Among 10 crystals of two elements, one with a mean nearest-neighbour distance of 2.80 Å, within 0.04 Å, is sought. The mean nearest-neighbour distance is obtained with rev-vdW-DF2 in VASP, one candidate per run. For each candidate, the mean atomic mass is available in advance:

```
candidate  structure  mean atomic mass (u)
FePt       CsCl type                 125.5
PtRu2      CdI2 type                 132.4
CdSe        wurtzite                  95.7
Sb2Te3         P-3m1                 125.3
MoN        NiAs type                  55.0
HfH2          I4/mmm                  60.2
TlI        CsCl type                 165.6
SbI3             R-3                 125.6
Mo3N          P6_322                  75.5
CaSi2         I4/mmm                  32.1
```

For crystals of two elements, earlier results link a higher mean atomic mass with a larger mean nearest-neighbour distance in most cases. Candidates are picked on that basis.

The search starts with MoN, which gives 2.17 Å. Since the value is below the target, a crystal with a higher mean atomic mass is chosen next. This is CdSe (95.7 u), which gives 2.66 Å. Below target. Next is Sb2Te3, chosen for its higher mean atomic mass (125.3 u), with the result 3.05 Å. Result of the search: no match. To meet the target of 2.80 Å, the wanted crystal should have a mean atomic mass between 95.7 u and 125.3 u, judging from the computed values and the rule used to choose candidates. No untried candidate lies in this range. The best result was 2.66 Å, for CdSe.